**A screen of crystals of four elements by maximum zone-centre phonon frequency without LO shift**

Which of 15 crystals of four elements has a maximum zone-centre phonon frequency without LO shift of 398.4 cm⁻¹, within 20.0 cm⁻¹? The maximum zone-centre phonon frequency without LO shift is calculated for one candidate at a time. The calculations use PBEsol in the unnamed plane-wave code.

The table below shows the mean nearest-neighbour distance for each candidate. These values come from earlier calculations.

```
candidate,mean nearest-neighbour distance (Å)
Ba2HfTiO6 (Pmm2),2.13
AlGaSbP (Pmm2),2.46
AlGa2In3Sb6 (C2),2.71
Hf2TiVN4 (I4/mmm),2.17
Hf2WSiO8 (I-4m2),1.82
Zr2HfC2N (P3m1),2.28
Al2Ga2SiO8 (C2/m),1.78
Ti3Mo3C2N4 (P-3m1),2.15
Zr2HfCN2 (I4/mmm),2.28
ScGaN2O8 (P-4),1.46
CrW3C2N2 (Fmm2),2.13
Ti8Mo4CN3 (P-3m1),2.26
HfTi2MoN4 (I-4m2),2.11
SrBiAsO6 (P312),1.96
Na2CuPS4 (I-4),2.30
```

For crystals of four elements, earlier results link two properties. When the mean nearest-neighbour distance is larger, the maximum zone-centre phonon frequency without LO shift is mostly lower. The search follows this trend.

Start with Zr2HfC2N. The calculation gives 637.8 cm⁻¹.

Too high. The next candidate needs a larger mean nearest-neighbour distance. That is AlGaSbP, at 2.46 Å. Its result is 395.7 cm⁻¹.

The value lies within the tolerance. The crystal we wanted has been found.